For Al2Ga2InP5 (I-4m2), we want a mean nearest-neighbour distance of 2.371 Å (within 0.002 Å) and ask which biaxial strain in the (001) plane gives it. Calculations with PBEsol in SIESTA were used to find out. The calculations could be done at -4.5, -3, -1.5 and 0 % only.

We started at 0 % and got 2.397 Å. So far the value is too high. We know that stretching a crystal usually moves its atoms apart, so the next step was -3 %, which gave 2.372 Å. That is within the tolerance, so the search stops here.